The target is a minimum direct gap of 4.04 eV, within 0.10 eV. There are 11 crystals that contain potassium to choose from. Candidates are calculated one by one, using PBEsol in Quantum ESPRESSO. Before these calculations, the structures were relaxed. The method for that step was PBE.

The table lists the mean atomic mass of each candidate. These values are already known.

| candidate | structure | mean atomic mass (u) |
|---|---|---|
| KInTe2 | I4/mcm | 102 |
| KIO3 | R3m | 43 |
| KF | rock salt | 29 |
| K6TaNbSe16 | C2 | 74 |
| KLaHf2O6 | Pmm2 | 63 |
| KFeTe2 | C2/c | 88 |
| KYZr2O6 | Amm2 | 41 |
| KLiTa2O6 | Amm2 | 50 |
| KBiTe2 | R-3m | 126 |
| KLaSn2O6 | P4/mmm | 51 |
| K2PtC2 | P-3m1 | 59 |

For crystals that contain potassium, earlier results link two properties. When the mean atomic mass is higher, the minimum direct gap is mostly smaller. The search follows this trend.

Start with KLaSn2O6. The calculation gives 1.63 eV.

The value is too low. The next crystal, KF, has a lower mean atomic mass: 29 u. It gives 5.87 eV.

A linear estimate points to a mean atomic mass of roughly 38 u. Of the remaining crystals, KYZr2O6 is closest, with 41 u. The calculation gives 4.10 eV.

The search ends here. This crystal is the one sought.